At which pressure does the density of ZrCl4 (P2/c) come to 3.0 g/cm³, within 0.1 g/cm³? Calculations with PBE+D2 in ABINIT 10.8.3 are used to answer this. No runs can be made at settings other than 0, 1.5, 3 and 6 GPa.

Starting at 0 GPa, the result is 2.7 g/cm³. So far the result is too low. It is known that pressure raises the density. This points to 3 GPa as the next setting, and it gives 3.2 g/cm³. The last two runs define a straight line that meets the target at about 1.8 GPa. Running at the nearest available setting, 1.5 GPa, gives 3.0 g/cm³. The value falls inside the tolerance, which ends the search.